## Finding the thickness of a film with (10-10) faces that gives Ti (hcp) a chosen density of states near the Fermi level

The question is which thickness of a film with (10-10) faces brings the density of states near the Fermi level of Ti (hcp) to 1.44 states/eV per atom, within 0.03 states/eV per atom. Calculations with LDA in CP2K answer it. Before these calculations, each structure was relaxed with PBEsol. The available settings are 5, 10.1, 15.1 and 20.1 Å. No others can be run.

The first run, at 20.1 Å, gives 1.33 states/eV per atom. The first setting lay at the edge of the range. The resulting value was too low. The search could only continue in one direction. It continued with 15.1 Å. The value there is 1.43 states/eV per atom. This run, at 15.1 Å, hits the target with 1.43 states/eV per atom.